## Search over pressure for a target density in TlGe2AsN4 (I-4)

At which pressure does the density of TlGe2AsN4 (I-4) come to 7.96 g/cm³, within 0.04 g/cm³? Calculations with PBEsol in GPAW give the answer. Results can be looked up for the settings 0, 2, 4 and 8 GPa, but not for any intermediate setting.

Starting at 0 GPa, we obtain 7.21 g/cm³. We know that pressure raises the density. With the value too low, the next run uses 2 GPa and gives 7.34 g/cm³. That moved in the right direction but fell short, so we go on to 4 GPa and get 7.50 g/cm³. A straight line through the two latest points meets the target at roughly 9.7 GPa, so the next run is at the nearest available setting, 8 GPa. It yields 7.93 g/cm³. The result lies within the tolerance, and no further runs are needed.

For reference, all of these runs are collected in the following table, in the order they were carried out.

```
pressure (GPa)  density (g/cm³)
0                          7.21
2                          7.34
4                          7.50
8                          7.93
```